**Selection by minimum optical phonon frequency within crystals of space group Pmm2**

The task is to identify, among 13 crystals of space group Pmm2, one with a minimum optical phonon frequency of 54 cm⁻¹ within 3 cm⁻¹. Calculations with PET-OMat-S in UPET are carried out for one candidate at a time.

Earlier calculations provide the bulk modulus for every candidate, as set out in the following table.

| candidate | bulk modulus (GPa) |
|---|---|
| MgCuSeS | 59.8 |
| NiCu5Sn2 | 114.6 |
| Cu3AsP | 85.6 |
| HfTiCuBi3 | 73.3 |
| Hf3W5N8 | 335.3 |
| TaCrMo2P4 | 199.3 |
| Al8SbAs7 | 64.5 |
| Nb3VP4 | 172.4 |
| In3Ni2Cu2Sn | 83.5 |
| Co2NiRh | 154.2 |
| Fe3CoAg4Pt4 | 141.3 |
| AlGa2InSb4 | 41.7 |
| In4SbP2N | 56.5 |

Within crystals of space group Pmm2, earlier results suggest that the minimum optical phonon frequency is mostly higher where the bulk modulus is higher. The candidates are chosen with this in mind.

1. The first candidate is Hf3W5N8, whose minimum optical phonon frequency comes out as 87 cm⁻¹.
2. Because the result is too high, a candidate with a lower bulk modulus followed, namely TaCrMo2P4 with 199.3 GPa. The calculated value is 83 cm⁻¹.
3. The result lies above the target. Accordingly, Fe3CoAg4Pt4 was selected, whose bulk modulus of 141.3 GPa is lower. Its calculation yielded 51 cm⁻¹.

This crystal meets the requirement, and the search is accordingly closed.